It was to be determined at which biaxial strain in the (0001) plane the volume per atom of GaAlN2 (P3m1) comes to 11.42 Å³ within 0.02 Å³. Calculations were performed with UPET 0.3.1 at the PET-OMAD-S level. The accessible settings are restricted to 0, +1, +2 and +3 %, and no runs are possible at any other value.

A first calculation was made at 0 %, yielding 10.93 Å³.
So far the result is too low. It is known that stretching a crystal usually gives it more volume. Accordingly, +2 % is chosen as the next setting, and 11.26 Å³ is obtained.
A linear estimate from the two most recent runs gives about +3.0 %. Since +3 % is the nearest available setting, it was used. The result was 11.42 Å³.
The tolerance is met, and the search is concluded with three runs in total.